The question addressed was at what share of P replaced by As the transverse speed of sound of ZnSiP2 (I-42d) would be 4.0 km/s, with a tolerance of 0.1 km/s. It was answered by a series of PBEsol calculations in VASP. No settings other than 0, 25, 50, 75 and 100 % could be used for the runs.

The search began at 50 %, where the result was 3.5 km/s.

This was lower than the target. A single result did not show in which direction to move, so the calculation was repeated at 75 %, which gave 3.2 km/s.

The last two results, joined by a straight line, pointed to roughly 8 %. Since 0 % was the nearest available setting, the run was made there, giving 4.0 km/s.

This value satisfied the tolerance set for the target, and the search finished after three runs in total.